To identify which of 9 crystals that contain arsenic reaches a band gap of 0.99 eV within 0.06 eV, the band gap is calculated candidate by candidate with PBE0 as implemented in PySCF. The calculations were carried out on structures that had already been relaxed with r2SCAN.

The mean atomic mass is already known for each candidate and is listed in the following table.

```
candidate,mean atomic mass (u)
AlAs (zinc blende),51
Al3Sb2As (I-4m2),67
Ba3AsN (Pm-3m),100
ZnSnAsP (Cc),72
In3As2P (I-4m2),88
BAs (wurtzite),43
Al3InAs4 (Amm2),62
Tl3AsSe2S (Cm),125
Al3InAs2P2 (Amm2),51
```

In earlier results for crystals that contain arsenic, crystals with a higher mean atomic mass were mostly found to have a smaller band gap, and this was taken into account in choosing the next candidate. The first candidate is Ba3AsN, for which a band gap of 0.86 eV is obtained. This result is too low, so a crystal with a lower mean atomic mass is taken next: In3As2P, with a mean atomic mass of 88 u. It gives 1.01 eV. The target of 0.99 eV is reached within the tolerance, and the search was completed after two runs with this crystal.